Suppose we need the mean nearest-neighbour distance of InP (zinc blende) to be 2.570 Å, to within 0.001 Å. At which shear strain between [110] and [001] does that happen? Calculations with PBE in VASP 6.6.1 can tell us. Before you choose, check which settings are available. The calculations exist only for 0, +1.2, +2.4 and +3.6 %.

Starting at +1.2 %, the result is 2.575 Å.
Since the result is too high and a single run cannot show the direction, we try 0 % next, which gives 2.580 Å.
A straight line through the last two runs reaches the target at about +2.4 %. The nearest available setting is +2.4 %, which gives 2.570 Å.
This result is close enough to the target of 2.570 Å, and the search stops here after three runs.